For AlNi (CsCl type), we look for the biaxial strain in the (001) plane that brings the in-plane stress to 0.854 GPa, allowing a tolerance of 0.200 GPa. Each run is a calculation with EAM in LAMMPS 22 Jul 2025. It is worth stating the constraint explicitly: the only settings available for runs are -1.5, -0.75, +0.75 and +1.5 %.

The first calculation is done at -1.5 %. It gives -1.752 GPa.

The value so far is too low. Since more stretching needs more tensile stress, the next setting should lie on the side this indicates, and so we take +0.75 %, which gives 0.936 GPa. That lies within the tolerance of the target, so the search ends here.